# Finding the pressure that gives SiGeP2 (P3m1) a specified density

The task is to find the pressure at which the density of SiGeP2 (P3m1) reaches 3.05 g/cm³, within 0.01 g/cm³. This is answered by calculations with LDA in VASP. A run may be performed at each of the settings 0, 0.5, 1 and 2 GPa, but at no other setting.

Starting at 1 GPa, the calculation gives 3.10 g/cm³.

It is known that pressure raises the density. As the value so far is too high, the next setting lies on the side this indicates, and the run at 0.5 GPa gives 3.06 g/cm³. The target is thus met within the tolerance, and the search concludes after two runs.